We calculate the linear thermal expansion coefficient at 300 K of 11 crystals that contain lead one by one with PBEsol in VASP until one reaches 17.8 ×10⁻⁶/K within 0.3 ×10⁻⁶/K.

For each candidate, the shear modulus is already known from earlier calculations:

```
candidate	shear modulus (GPa)
Li2AgPb (F-43m)	19.5
Ca3PbO (Pm-3m)	48.0
Sr3PbO (Pm-3m)	37.7
SrPbF4 (P4/mmm)	28.7
Ca2Pb (antifluorite)	20.3
CaPb3Te4 (Pm-3m)	24.5
Ba3PbO (Pm-3m)	26.6
Sc3PbC (Pm-3m)	82.9
MgPbTeSe (R3m)	26.3
Mg4SiPb (P4/mmm)	31.2
Pt3Pb (Cu3Au type)	51.7
```

The choice follows a trend from earlier results for crystals that contain lead: where the shear modulus is higher, the linear thermal expansion coefficient at 300 K is mostly smaller.

1. We start with Sr3PbO, which gives 16.2 ×10⁻⁶/K.
2. The last value lies below the target, so the next candidate needs a lower shear modulus. We choose Mg4SiPb (31.2 GPa), which gives 16.5 ×10⁻⁶/K.
3. We are below the target and move to a lower shear modulus: CaPb3Te4, at 24.5 GPa, yields 18.0 ×10⁻⁶/K.

The result identifies this crystal as the one sought, which completes the search.